**Setting the density of states near the Fermi level of Fe (bcc) with the thickness of a film with (001) faces: a worked example**

Which thickness of a film with (001) faces gives Fe (bcc) a density of states near the Fermi level of 1.081 states/eV per atom? We accept any result within 0.008 states/eV per atom. To find out, we run PBE calculations in FLEUR. Only the following settings can be chosen for a run: 4.3, 9.9, 15.6 and 21.3 Å.

First we try 15.6 Å. We obtain 1.127 states/eV per atom.

The result is above the target. We do not yet know the direction to move. We try 21.3 Å and get 1.081 states/eV per atom. The result is close enough to the target of 1.081 states/eV per atom. We can stop the search now.